The density of TiTe2 (CdI2 type) is to reach 6.57 g/cm³, within 0.01 g/cm³, by a suitable choice of biaxial strain in the (0001) plane. Calculations with PBE+D3(BJ) in the unnamed code find it. The search is restricted to 0, +1, +2 and +3 %, since no other settings can be run.

A first run at 0 % yields 6.66 g/cm³. Because stretching a crystal usually lowers its density, a result that is too high calls for +1 % next. It gives 6.57 g/cm³. This is within the tolerance, and the search stops here, after two runs.